### Finding the pressure at which Sr2TaBiO6 (Pmm2) reaches a chosen mean nearest-neighbour distance

Suppose we need Sr2TaBiO6 (Pmm2) with a mean nearest-neighbour distance of 2.0837 Å, within 0.0006 Å. Which pressure achieves this? Calculations with r2SCAN in VASP 6.6.1 will tell. Calculations are available only at the following settings: 0, 2, 4 and 6 GPa.

The first run, at 2 GPa, gives 2.0915 Å. So far the result is too high. We know that pressure usually brings the atoms closer together. Following that, the next run uses 4 GPa and yields 2.0877 Å. Next, a straight line through the two latest points suggests about 6.1 GPa. The nearest available choice, 6 GPa, yields 2.0834 Å. We have reached the target of 2.0837 Å within the tolerance, so we stop.